# Selecting from crystals that contain lanthanum by their linear thermal expansion coefficients at 300 K

Among 12 crystals that contain lanthanum, the task is to identify a crystal whose linear thermal expansion coefficient at 300 K equals 10.23 ×10⁻⁶/K within 0.30 ×10⁻⁶/K. Each candidate in turn is calculated with PBEsol in VASP 6.6.1. The shear modulus of each candidate, known from earlier calculations, is listed in the table below.

```
candidate,structure,shear modulus (GPa)
La4Se3S,Pm-3m,37.6
LaNbO4,C2/c,54.8
LaScAs2,P4/mmm,45.3
KLaS2,R-3m,23.9
LaIrSi3,I4mm,71.3
LaB6,Pm-3m,134.1
La4SeSO4,C2/m,52.0
KLaO2,R-3m,38.1
K3La2YTe6,C2/m,16.2
LaYNb2O8,C2,61.3
La2TeS,P4/mmm,32.0
LaY3,Cu3Au type,19.6
```

The choice was guided by a trend seen in earlier results for crystals that contain lanthanum, namely that a higher shear modulus mostly comes with a smaller linear thermal expansion coefficient at 300 K.

The search begins with La2TeS, for which the calculation gives 12.73 ×10⁻⁶/K. This is too high, so a crystal with a higher shear modulus is tried next: LaNbO4, whose shear modulus is 54.8 GPa. It gives 10.86 ×10⁻⁶/K. The last two results define a straight line that reaches the target at a shear modulus of about 62.5 GPa. Of the candidates not yet calculated, LaYNb2O8 (61.3 GPa) is closest, and its result is 9.45 ×10⁻⁶/K. Within the three runs that were made, no crystal reached the target. The remaining window for the shear modulus, bounded by 54.8 GPa below and 61.3 GPa above, follows from the results and from the rule that directed the search, and none of the untried candidates lies inside it. The nearest value obtained was that of LaNbO4, 10.86 ×10⁻⁶/K.